We look for the biaxial strain in the (0001) plane at which Rh3Si2 (P-3m1) has a strain normal to the plane of −1.04 %. A deviation of up to 0.30 % is accepted. The calculations use MACE-MPA-0 in MACE. We can run calculations at the following settings only: -2, -1, +1 and +2 %.

The first run is at +2 %. It gives −2.20 %.
The last value was too low. It is known that a crystal that is stretched in a plane usually gets thinner across it. We therefore try −1 %. With this setting the result is 1.36 %.
A linear estimate from the last two runs puts the target near +1.0 %. The closest setting that can be used is +1 %. The run there gives −1.19 %.
The result falls inside the tolerance. The search is complete.